### Search among films with (110) faces for a given electron affinity

I am looking for a crystal among 10 films with (110) faces whose electron affinity is 3.225 eV, give or take 0.100 eV. Each candidate is calculated separately with PBEsol in VASP. The table below lists the band gap of each candidate from earlier calculations.

```
candidate         crystal structure                    film  band gap (eV)
NaSbO2(110)                    C2/c                   9.2 Å           1.73
ZnSe(110)               zinc blende                   8.1 Å           1.90
SrTe(110)                 rock salt                   9.4 Å           1.63
Sc4AlN5(110)                   C2/m                   8.8 Å           0.67
Li4PC2N3(110)                  Amm2                   6.0 Å           3.04
CsI(110)                  CsCl type                  12.7 Å           3.47
RbI(110)                  CsCl type                  15.4 Å           3.19
Cs2Pt3Se2S2(110)               Fmm2                   5.6 Å           0.29
Y2Al3Ga5N10(110)                  –  10 Å, Y at the surface           0.35
CuBr(110)               zinc blende                  15.8 Å           0.86
```

Earlier results for films with (110) faces show that those with a larger band gap mostly have a smaller electron affinity. This relation guides the choice among the candidates.

Starting with Sc4AlN5(110), I obtain an electron affinity of 2.606 eV. The value lies below the target, which points to a smaller band gap. The next candidate is Cs2Pt3Se2S2(110), with 0.29 eV, and it yields 3.160 eV. The result meets the target value 3.225 eV, so this is the crystal I was looking for.